**Search for the biaxial strain in the (010) plane that gives MgPdF4 (Cmmm) a target mean nearest-neighbour distance**

At which biaxial strain in the (010) plane does MgPdF4 (Cmmm) have a mean nearest-neighbour distance of 2.057 Å? A deviation of up to 0.001 Å is accepted. The search uses PBE calculations run in VASP. Runs are possible only at the following settings: -1, 0, +1 and +2 %.

A first run at 0 % gives 2.054 Å. The current value is too low. It is known that stretching a crystal usually moves its atoms apart. The next setting is chosen on that basis. The run uses +2 %. It gives 2.060 Å. The last two results define a straight line. It meets the target near +1.0 %. The next run is at +1 %, the nearest available setting, and gives 2.057 Å. This lies within the tolerance. The search ends after three runs.